Candidates: 13 tin-doped crystals that contain silicon. Target change in volume per atom: 2.6 %, within 0.1 %. Method: r2SCAN in the unnamed code, one candidate at a time.

The distance to the site's neighbours of every candidate is known from earlier calculations. It is listed below.

| candidate | crystal structure | defect | mean distance to neighbours (Å) |
|---|---|---|---|
| WSi4C5 | R3m | Sn-doped, cell of 40 atoms | 2.093 |
| Si3N4 | P31c | Sn-doped, cell of 28 atoms | 1.976 |
| NiSi | P2_13 | Sn-doped, cell of 32 atoms | 2.552 |
| MgSiN2 | Pna2_1 | Sn-doped, cell of 32 atoms | 2.020 |
| TiSiGe | F222 | Sn-doped, cell of 36 atoms | 2.823 |
| Zn2Si2As3P | C2 | Sn-doped, cell of 48 atoms | 2.558 |
| YSi3 | I4/mmm | Sn-doped, cell of 32 atoms | 2.736 |
| SiC | R3m | Sn-doped, cell of 40 atoms | 2.073 |
| SrAl2GaSi | P-3m1 | Sn-doped, cell of 40 atoms | 2.734 |
| WSi2 | P6_222 | Sn-doped, cell of 27 atoms | 2.710 |
| Y5Si3 | P6_3/mcm | Sn-doped, cell of 32 atoms | 3.273 |
| Nb2WSi3C6 | P3m1 | Sn-doped, cell of 48 atoms | 2.349 |
| Mg2SiO4 | spinel | Sn-doped, cell of 56 atoms | 1.948 |

Earlier results for tin-doped crystals that contain silicon show a trend. Those with a larger distance to the site's neighbours mostly have a smaller change in volume per atom. This guides the choice. The search starts with Sn-doped NiSi. The result is 2.9 %. That is too high. The next candidate has a larger distance to the site's neighbours: Sn-doped WSi2, at 2.710 Å. It gives 2.6 %. This crystal meets the target of 2.6 %. The search stops.